**Volume per atom of Cu2ZnSnS4 (I-4) as a function of strain along [001] under uniaxial stress**

The search described here concerns the strain along [001] under uniaxial stress at which the volume per atom of Cu2ZnSnS4 (I-4) attains 19.376 Å³, allowing a deviation of 0.005 Å³. It relies on calculations with PBEsol, run in VASP. For this purpose, computations are limited to the values -2.25, -1.5, -0.75 and 0 %.

An initial calculation at −2.25 % yields 19.343 Å³. It is known that stretching a crystal usually gives it more volume. As the value at this stage is too low, the search proceeds to −0.75 %, which gives 19.408 Å³. A straight line through the last two runs reaches the target at about −1.49 %. The nearest available setting is −1.5 %, which gives 19.376 Å³. With this result the target of 19.376 Å³ is met within the tolerance, and the search is complete.

The complete set of runs is given in the table below, in chronological order.

<table>
<tr><th>strain (%)</th><th>volume per atom (Å³)</th></tr>
<tr><td>−2.25</td><td>19.343</td></tr>
<tr><td>−0.75</td><td>19.408</td></tr>
<tr><td>−1.5</td><td>19.376</td></tr>
</table>